# Finding the pressure that gives Fe2Ni3Pt3 (Cmmm) a target volume per atom

At which pressure does the volume per atom of Fe2Ni3Pt3 (Cmmm) reach 12.15 Å³, within 0.05 Å³? We answer this with PBE calculations in VASP. Only 0, 5, 10, 15 and 20 GPa can be chosen as settings for a run.

At 0 GPa, the starting point, the result is 13.15 Å³. So far the result is too high. We know that pressure lowers the volume per atom, and this tells us which side to move to. The next setting is 5 GPa, and it gives 12.85 Å³.

Drawing a straight line through the last two points, we expect the target at about 16.7 GPa. At 15 GPa, the nearest setting we can use, the result is 12.35 Å³. From the last two runs, a straight line suggests 19.0 GPa. We take the nearest available setting, 20 GPa, and obtain 12.14 Å³. Since this lies within the tolerance, we stop here.